Finding the share of Se replaced by S that gives GeSe (single layer) a target band gap

Using GPAW at the PBEsol level, we search for the share of Se replaced by S that brings the band gap of GeSe (single layer) to 1.076 eV within 0.010 eV. Within this study, simulations are restricted to 0, 25, 50, 75 and 100 %.

We start at 25 % and obtain 0.925 eV.

Below target after one run, the search continues at 75 %, with a result of 1.101 eV.

The results at 25 % and 75 % bracket the target. At 50 %, between them, the value is 1.031 eV.

Between the adjacent settings 50 % and 75 %, the results enclose the target of 1.076 eV. Neither lies within the tolerance, however. The best available setting is 75 %, giving 1.101 eV. A linear estimate puts the target at roughly 66 %.